Finding a crystal with a required Debye temperature among crystals of space group P1 that contain phosphorus

We wish to identify which of 11 crystals of space group P1 that contain phosphorus comes within 6 K of a Debye temperature of 323 K. Each candidate is calculated separately in UPET 0.3.1 with PET-OMAD-S.

For every candidate the mean atomic mass is already known, as listed in the following table.

| candidate | mean atomic mass (u) |
|---|---|
| AlGa2In3AsP5 | 61.7 |
| Al3In3AsP5 | 54.6 |
| Ga4In2Sb3AsP2 | 84.2 |
| Ga5InAs2P4 | 61.4 |
| Ga7Sb3As3P | 79.2 |
| Zn4PC4N7 | 27.4 |
| Ta3Nb3P2N4 | 78.3 |
| LiZnPTe3Se | 80.7 |
| In2CdSnAs3P | 89.6 |
| ScAlGaBP4 | 34.5 |
| Al3Ga2InAs4P2 | 58.1 |

It helps to know a trend seen in earlier results for crystals of space group P1 that contain phosphorus: a higher mean atomic mass usually comes with a lower Debye temperature. We rely on this trend when picking candidates.

A first calculation is made for Ga4In2Sb3AsP2. The result is 260 K.

Since the value is too low, the next candidate should have a lower mean atomic mass. We take AlGa2In3AsP5 (61.7 u) and find 322 K.

This crystal meets the target within the tolerance, which concludes the search.